## Finding the biaxial strain in the (110) plane at which Be2C (antifluorite) has a desired minimum direct gap

Calculations with PBEsol in FLEUR MaX-R8.1 were used to locate the biaxial strain in the (110) plane at which the minimum direct gap of Be2C (antifluorite) came to 4.027 eV, within 0.040 eV. Only the settings 0, +0.8, +1.6 and +2.4 % were available for the calculations.

A first calculation was performed at 0 % and yielded 4.107 eV.

An extreme setting was used first, and its result was too high. This left settings on one side only. Of these, +0.8 % was calculated next, with a result of 3.925 eV.

Although the target of 4.027 eV lay between the results for the neighbouring settings 0 % and +0.8 %, neither was within the tolerance, and the search therefore found no suitable setting. The best result was 4.107 eV, for 0 %. Interpolating linearly between the two gave an estimate of about +0.35 %.